This section describes a search for the biaxial strain in the (001) plane at which the calculated mean nearest-neighbour distance of WSi2 (I4/mmm) equals 2.589 Å within 0.002 Å. All runs used PBEsol as implemented in VASP 6.6.1. Runs are available at -3.6, -2.4, -1.2 and 0 % and at no other settings.

The first run, at 0 %, gives 2.596 Å. The current value is too high. As stretching a crystal usually moves its atoms apart, the appropriate next setting is -1.2 %, and this yields 2.590 Å. As this falls within the tolerance, the search stops, having taken two runs in total.